# Worked example: choosing among crystals of space group I-4 that contain phosphorus by effective electron mass

We want to find, among 10 crystals of space group I-4 that contain phosphorus, a crystal with an effective electron mass of 0.092 mₑ, allowing 0.020 mₑ either way. The effective electron mass is calculated one candidate after another with LDA in CP2K. We start from what earlier calculations have already established, namely the band gap of each candidate, given in the table that follows.

| candidate | band gap (eV) |
|---|---|
| BPS4 | 2.046 |
| Zn2GaPN4 | 2.667 |
| Ga4Sb2PN | 0.324 |
| Ga4SbAsP2 | 0.701 |
| Ga4Sb2AsP | 0.523 |
| Zn2GePbP4 | 0.553 |
| MgCdGe2P4 | 1.356 |
| MgCdSn2P4 | 0.956 |
| Zn2SiGeP4 | 1.090 |
| BPO4 | 7.730 |

To guide the choice, we use what earlier results for crystals of space group I-4 that contain phosphorus show, namely that a larger band gap usually comes with a larger effective electron mass.

1. We start with BPO4, for which the calculation gives 0.661 mₑ.
2. The value lies above the target, so the next candidate should have a smaller band gap. We take Zn2GaPN4, with 2.667 eV, and obtain 0.328 mₑ.
3. This is too high, so we turn to a crystal with a smaller band gap: MgCdGe2P4, whose band gap is 1.356 eV. It gives 0.225 mₑ.
4. Since the result is too high, we choose Ga4SbAsP2, whose band gap of 0.701 eV is smaller. The calculation gives 0.063 mₑ.
5. A straight line through the last two results puts the target at a band gap of about 0.818 eV. Of the candidates left, MgCdSn2P4 comes nearest with 0.956 eV, and it gives 0.089 mₑ.

This is the crystal we were looking for, and it took five runs to find it.